Problem: at which pressure does the change in volume per atom of W3MoO12 (I4mm) reach −2.0 %, within 0.2 %? We answer this with calculations using r2SCAN in VASP. The allowed settings are 3, 6, 9 and 12 GPa, and no others.

We begin at 12 GPa. The result is −6.0 %. A first result below the target at the outermost setting leaves only one direction open. The search therefore turns to 9 GPa and finds −4.8 %.

A linear estimate from the last two runs gives about 2.0 GPa. The nearest setting we can use is 3 GPa. There the value is −1.9 %. At 3 GPa we obtain −1.9 %. This lies within the tolerance, so the answer is 3 GPa. The search used three runs.